For GaCuS2 (P3m1), the biaxial strain in the (10-10) plane is changed until the strain normal to the plane comes to 1.444 %, within 0.200 %. Method: PBE. Program: the unnamed code. Runs are available only at -2, -1, +1 and +2 %.

Run 1 at -2 % gives 1.880 %. The value is too high, and a crystal that is stretched in a plane usually gets thinner across it. So +1 % comes next. It gives -0.846 %. Since the target falls between the runs at -2 % and +1 %, -1 % is tried next. It gives 0.909 %. No available setting hits 1.444 %. Between -2 % and -1 % the result crosses the target, but both ends fall outside the tolerance. Nearest: -2 %, 1.880 %. Straight-line estimate: about -1.6 %.

All runs are listed below in the order in which they were made.

| strain (%) | normal strain (%) |
|---|---|
| -2 | 1.880 |
| 1 | -0.846 |
| -1 | 0.909 |